**Matching a target effective hole mass within a set of crystals of three elements**

Using PBE in the unnamed plane-wave code, we went through 11 crystals of three elements one candidate at a time, looking for one with an effective hole mass of 0.954 mₑ, within 0.070 mₑ.

The minimum direct gap of each candidate is known from earlier calculations and is listed below.

```
candidate         minimum direct gap (eV)
SrZrO3 (I4/mcm)                     3.732
V2Tl4O7 (P-3m1)                     2.623
Al4Bi2O9 (Pbam)                     2.842
BaLi2Si4 (Ima2)                     1.019
PbZrO3 (I4/m)                       2.464
MgGeP2 (Pna2_1)                     1.585
Zr2Sn3O10 (Cmmm)                    2.237
Mg6ZnS7 (R-3m)                      2.231
HfSiC2 (P6_3mc)                     1.059
CaLiAs (P-62m)                      1.261
LiTaO3 (R-3c)                       3.327
```

Earlier work on crystals of three elements shows that their minimum direct gap and effective hole mass mostly rise together: a larger minimum direct gap tends to mean a larger effective hole mass. This informs our choice.

First in line is Zr2Sn3O10. Its effective hole mass is 1.819 mₑ. To bring the result down, we pick a crystal with a smaller minimum direct gap, namely CaLiAs (1.261 eV), and obtain 0.273 mₑ. Following a straight line through the previous two results, the target lies at a minimum direct gap of about 1.691 eV. We therefore take MgGeP2, whose minimum direct gap of 1.585 eV is closest among the rest, and obtain 0.343 mₑ. The result falls short of the target, which points to a larger minimum direct gap. We therefore take Mg6ZnS7 (2.231 eV) and obtain 0.966 mₑ. This meets the target of 0.954 mₑ within the tolerance, so the search ends with this crystal.